For SnC (P6_3mc), the strain along [0001] under uniaxial stress is to be found at which the minimum direct gap comes to 1.13 eV, with a tolerance of 0.03 eV. The runs are done with PBE in CP2K 2026.2. Only the settings -1.2, 0, +1.2 and +2.4 % can be used for the runs.

The search is started at -1.2 %, where 1.37 eV results. Too high a value was returned by the first run, made at an extreme setting. This left settings on a single side, of which 0 % was taken next. It gave 1.33 eV. Since the last step was in the right direction but too small, +1.2 % is calculated next, yielding 1.21 eV. Linear estimation from the last two runs points to about +2.0 %, so +2.4 % is used as the nearest setting. This yields 1.08 eV. A setting that meets the tolerance was not found. The results at +1.2 % and +2.4 %, which are neighbours among the available settings, lie on either side of 1.13 eV, and the one at +2.4 % is closest, with 1.08 eV. By linear interpolation, 1.13 eV would be reached at about +1.9 %.

The runs described in this section are listed below in chronological order.

```
strain (%),minimum direct gap (eV)
-1.2,1.37
0,1.33
1.2,1.21
2.4,1.08
```